Our target is a mean nearest-neighbour distance of 2.867 Å, within 0.040 Å, among 12 crystals that contain zinc. The mean nearest-neighbour distance is calculated one crystal at a time with r2SCAN in VASP.

The table below gives the mean atomic mass of each candidate, which is known beforehand.

```
candidate	mean atomic mass (u)
Zn2SeS (Pmmn)	60
Zn2HgS3 (P3m1)	71
Zn4Te3Se (P-4m2)	90
Zn2CdHg3Te6 (P3m1)	134
CsZnAs (P-6m2)	91
Zn2SiSnN4 (Pc)	42
Mg2Zn3Cd3O8 (Pm)	44
ZnSnO2 (Imma)	54
Zn2SiGeAs4 (Pc)	66
ZnPbTe2 (I4/mcm)	132
MgZnGeO4 (Cm)	32
Zn2SnPbSb2As2 (Ama2)	106
```

Earlier results for crystals that contain zinc show that those with a higher mean atomic mass mostly have a larger mean nearest-neighbour distance. We use this to guide the choice.

The first candidate is Zn2SiSnN4, and its mean nearest-neighbour distance comes out as 1.857 Å.

The value is too low. Going to a higher mean atomic mass, the next candidate is ZnPbTe2 at 132 u, giving 2.882 Å.

That is within the tolerance, so the search is over.